The goal is a lattice parameter a of 8.21 Å for Ti2AlO4 (spinel), within 0.01 Å. We vary the pressure and calculate each setting with PET-OMat-S in UPET 0.3.1. Only 0, 3, 6, 9 and 12 GPa are available as settings for the runs.

The first run, at 3 GPa, gives 8.32 Å. With the value too high, we turn to 6 GPa, because pressure usually shortens the lattice parameters. This run gives 8.28 Å.

A straight line through the last two points meets the target at roughly 11.2 GPa. At 12 GPa, the nearest setting, we get 8.21 Å. That is close enough to the target of 8.21 Å, and the search ends.